This search targets a change in volume per atom of −14.09 %, within 1.00 %, for CsAu (CsCl type), varying the pressure. All runs use r2SCAN in GPAW. Runs can be performed at 2, 4, 6 and 8 GPa, and at no other setting.

At 4 GPa, the first run yields −16.52 %. Too low so far. The direction cannot be inferred from a single run, so the next run is at 2 GPa, with a result of −10.29 %. The search ends without a match. The settings 2 GPa and 4 GPa are adjacent, and their results bracket the target of −14.09 %, yet both fall outside the tolerance. The closest result, −16.52 %, belongs to 4 GPa. A straight line between the two results meets the target at approximately 3.2 GPa.